The question here is at which strain along [100] under uniaxial stress the transverse strain of ZrHfN2 (P4/mmm) reaches -0.484 %, within 0.070 %. I answered it with SevenNet-0 calculations in SevenNet 0.13.0. Keep in mind that we can run it at -2, -1, +1 and +2 %, and at no other setting.

At +1 %, the first calculation gave -0.356 %.

Up to now the value is too high. It is known that a crystal that is stretched in one direction usually shrinks across it. Following that, the search moves on to +2 %, where the result is -0.708 %.

+1 % and +2 % are neighbouring settings, and the target of -0.484 % lies between their results, but neither comes within the tolerance. The closer of the two is +1 %, at -0.356 %. A straight line between the two results would reach -0.484 % at about +1.4 %.